We require the biaxial strain in the (11-20) plane that brings the in-plane stress of SiGe (P3m1) to -2.590 GPa (tolerance 0.500 GPa). Runs were made with MACE 0.3.16 at the MACE-MPA-0 level. The settings that can be calculated are -3, -1.5, +1.5 and +3 %. Values in between cannot be run.

The first run, at -3 %, gives -5.184 GPa. The result stands too low, and more stretching needs more tensile stress. On that basis -1.5 % is chosen next and gives -2.521 GPa. The value falls within tolerance, which concludes the search after two runs. An interpolation between the results places an exact -2.590 GPa at about -1.54 %.